At which share of Li replaced by Na does the lattice parameter b of Cs2Li2SiO4 (P-1) reach 6.0538 Å, within 0.0090 Å? Calculations with MACE-MPA-0 in MACE answer this. Only the values 0, 25, 50, 75 and 100 % can be sampled in the calculations.

A first run at 100 % yields 6.4544 Å. Run one used the outermost setting, and the value came out too high. The remaining settings are all on one side. The search moved to 75 %. This run gave 6.3148 Å. From a straight line through the last two points, the target lies at about 28 %. The run at 25 % gives 6.0268 Å. The target lies between the results at 25 % and 75 %. The next run is at 50 %, between the two. It gives 6.0503 Å. The value is within the tolerance. No further runs are needed. The search took four runs. Interpolation between the runs gives about 50.3 % for a value of exactly 6.0538 Å.